Which biaxial strain in the (001) plane gives AlGa2As3 (I-4m2) a mean nearest-neighbour distance of 2.4746 Å, to within 0.0020 Å? Calculations with PBEsol in VASP are used to find out. Consider only -2.4, -1.2, 0, +1.2 and +2.4 %, since runs at any other setting are not possible here.

The run at -2.4 % returns 2.4329 Å. With the value too low, the next setting is chosen on the side indicated by the fact that stretching a crystal usually moves its atoms apart. This is 0 %, and the result is 2.4541 Å.

Drawing a straight line through the last two results puts the target near +2.3 %. The closest setting available is +2.4 %. It gives 2.4745 Å. The value is accepted. In total, three runs were made.